### Searching among crystals that contain calcium for a given minimum direct gap

Among 15 crystals that contain calcium, we seek one with a minimum direct gap of 3.724 eV (within 0.200 eV). Candidates are calculated singly, with HSE06@PBE in GPAW, until one meets this. Before these calculations, the structures were relaxed with LDA. The mean atomic mass of each candidate is known already. The values are these:

| candidate | structure | mean atomic mass (u) |
|---|---|---|
| Ca2TaSbO6 | I4/m | 47.9 |
| CaBe2As2 | P-3m1 | 41.6 |
| CaHfO2F2 | R3m | 48.1 |
| CaMgPt3O8 | R3m | 59.8 |
| Ca5ZnO6 | P-3m1 | 30.1 |
| CaPt3PbO8 | R3m | 73.9 |
| CaMg3O8 | R-3 | 20.1 |
| BaCa2Bi2 | P-3m1 | 127.1 |
| Ca4P2O | I4/mmm | 34.0 |
| CaClF | P4/nmm | 31.5 |
| CsCaH3 | cubic perovskite | 35.2 |
| SrCaS2 | R-3m | 48.0 |
| BaCaZr2O6 | Amm2 | 45.6 |
| Ca2ZrSnO6 | P4/mmm | 38.6 |
| CaSnO3 | cubic perovskite | 41.4 |

Earlier results for crystals that contain calcium show that those with a higher mean atomic mass mostly have a smaller minimum direct gap. This guides the choice of the next candidate. The first candidate is BaCa2Bi2, whose minimum direct gap comes out as 1.914 eV. Since the value falls short of the target, the next candidate should have a lower mean atomic mass. This is CaPt3PbO8, at 73.9 u, which yields 2.047 eV. The result is below the target. We therefore move to a lower mean atomic mass and take CaHfO2F2 (48.1 u), which gives 7.682 eV. From the last two results, a straight line suggests a mean atomic mass of about 66.2 u. The remaining candidate closest to this is CaMgPt3O8 (59.8 u), giving 3.265 eV. At this point the search stops. To fit, a crystal would need a mean atomic mass somewhere between 48.1 u and 59.8 u, as the rule behind the search and the values obtained so far suggest. None of the untried candidates has a mean atomic mass in that interval. The nearest value was 3.265 eV, for CaMgPt3O8.